The search is for one of 8 films with (100) faces that contain nitrogen with a surface energy of 2.257 J/m², give or take 0.050 J/m². Each candidate is calculated in turn with LDA in CP2K. From previous calculations, the candidates have these values of mean nearest-neighbour distance:

| candidate | crystal structure | film | mean nearest-neighbour distance (Å) |
|---|---|---|---|
| GaIn2N3(100) | Cmc2_1 | 10.4 Å | 1.9923 |
| ZrTiN(100) | Pmn2_1 | 6.4 Å | 2.0139 |
| B3AsN2(100) | Imm2 | 8.6 Å | 1.6092 |
| Sc2AlN3(100) | C2/m | 4.6 Å | 1.9729 |
| Ti5VN6(100) | C2/m | 6.3 Å | 2.0134 |
| Ti4CN(100) | I-4m2 | 4.2 Å | 2.0392 |
| AlGaInN3(100) | P2_1 | 9.8 Å | 1.8919 |
| Ca2ZnN2(100) | I4/mmm | 7.1 Å | 1.9689 |

For films with (100) faces that contain nitrogen, earlier results show that mean nearest-neighbour distance and surface energy tend to rise together: a larger mean nearest-neighbour distance mostly means a higher surface energy. We use this to pick the next candidate. B3AsN2(100) goes first, and its surface energy comes out at 0.688 J/m². That is too low, so the next pick has a larger mean nearest-neighbour distance: AlGaInN3(100), at 1.8919 Å. It gives 2.100 J/m². The last two results, joined by a straight line, reach the target at a mean nearest-neighbour distance of about 1.9233 Å. Among the remaining crystals, Ca2ZnN2(100) is nearest with 1.9689 Å, giving 1.468 J/m². Ca2ZnN2(100) breaks the rule of thumb. Its result lies further from the target, which shows that the mean nearest-neighbour distance alone does not decide the outcome. Since the value falls short, we look for a larger mean nearest-neighbour distance and choose Ti4CN(100), with 2.0392 Å. Its result is 2.258 J/m². With this result, the search is over: this is the crystal we wanted, found after four runs.